Among 13 crystals of two elements, one is sought whose density lies within 0.300 g/cm³ of 8.036 g/cm³. Each candidate is calculated in turn with LDA in GPAW.

For each candidate the mean atomic mass is known in advance. The table gives these values.

\begin{tabular}{lrr}
\hline
candidate & structure & mean atomic mass (u) \\
\hline
YCd & CsCl type & 101 \\
VS & NiAs type & 42 \\
Ta2S5 & I4/mmm & 75 \\
AlNi & P6/mmm & 43 \\
PdAs2 & Pa-3 & 85 \\
HfSi & Cmmm & 103 \\
Fe3Si & Cu3Au type & 49 \\
NbS2 & P6\_3/mmc & 52 \\
GaS & rock salt & 51 \\
Hf4Nb & P-3m1 & 161 \\
K2S & antifluorite & 37 \\
MgTe & P6\_3/mmc & 76 \\
Zr3Au & Pm-3n & 118 \\
\hline
\end{tabular}

Among crystals of two elements, earlier calculations indicate that a higher mean atomic mass usually goes with a higher density, and the search is guided accordingly.

First to be calculated is MgTe, with 4.172 g/cm³. Since the value lies below the target, Zr3Au is chosen for its higher mean atomic mass of 118 u. Its result is 9.945 g/cm³. Linear estimate from the last two results: a mean atomic mass of about 104 u. The closest candidate left is HfSi, at 103 u, which gives 10.331 g/cm³. HfSi does not follow the working rule: its result lies further from the target. The mean atomic mass cannot be the whole story, so the search proceeds. Since the value lies above the target, PdAs2 is chosen for its lower mean atomic mass of 85 u. Its result is 8.121 g/cm³. This crystal meets the target of 8.036 g/cm³, which concludes the search after four runs.